The mean nearest-neighbour distance of Bi3Sb3Te6SeS2 (single layer) is to be brought to 2.881 Å, within 0.001 Å, by adjusting the biaxial strain in its plane. Each run is an LDA calculation in GPAW 26.7.0. Results can be obtained at -1.6, -0.8, 0, +0.8 and +1.6 % and at no other setting.

The search begins at 0 %, which gives 2.893 Å. Given that stretching a crystal usually moves its atoms apart, a value that is too high points towards -1.6 %. The run at that setting gives 2.881 Å. That result lies within the tolerance, and the search is complete.